Setting the mean nearest-neighbour distance of La4Y2O9 (C2/m) by varying the pressure

We determine the pressure at which La4Y2O9 (C2/m) has a mean nearest-neighbour distance of 2.31 Å. The tolerance is 0.01 Å. Calculations use MACE-MPA-0 as implemented in MACE 0.3.16. Calculations are available only at 0, 5, 10 and 15 GPa.

The first run, at 0 GPa, gives 2.35 Å. The result to date is too high. The next step follows from the fact that pressure usually brings the atoms closer together. Setting 5 GPa gives 2.33 Å. We draw a straight line through the last two results. It reaches the target at about 10.0 GPa. At 10 GPa, the nearest option, we obtain 2.31 Å. This is within the tolerance, so no further run is needed.